Dependence of the maximum zone-centre phonon frequency without LO shift of NaLiSiH6 (F-43m) on strain along [111] under uniaxial stress

This search determines the strain along [111] under uniaxial stress that brings the maximum zone-centre phonon frequency without LO shift of NaLiSiH6 (F-43m) to 1912.9 cm⁻¹ (tolerance 0.4 cm⁻¹). Each run is a PBE calculation in GPAW. Runs are available only at -0.5, 0, +0.5 and +1 %.

At -0.5 %, the starting point, the result is 1921.3 cm⁻¹. The starting run, at the edge of the range, returned a value above the target. This leaves settings on a single side. The run with +0.5 % follows and yields 1915.4 cm⁻¹.

A straight line through the last two runs reaches the target at about +0.92 %. The nearest available setting, +1 %, gives 1912.8 cm⁻¹. This meets the target of 1912.9 cm⁻¹ within the allowed deviation. No further runs are needed.

The following table gives every run in the sequence in which it was carried out.

| strain (%) | max. phonon at Γ, no LO shift (cm⁻¹) |
|---|---|
| -0.5 | 1921.3 |
| 0.5 | 1915.4 |
| 1 | 1912.8 |